### The refractive index of MgGeN2 (R-3m) as a function of biaxial strain in the (0001) plane

For MgGeN2 (R-3m), the refractive index depends on the biaxial strain in the (0001) plane. We look for the setting that gives 2.547, within 0.005, using PBEsol in the unnamed plane-wave code. Not every setting can be computed. The runs are limited to -2, -1, 0, +1 and +2 %.

A first calculation at 0 % gives 2.516. Too low. Since one run gives no direction, the next run is at +1 %, and it yields 2.544. This is within the tolerance of the target, so the search ends after two runs.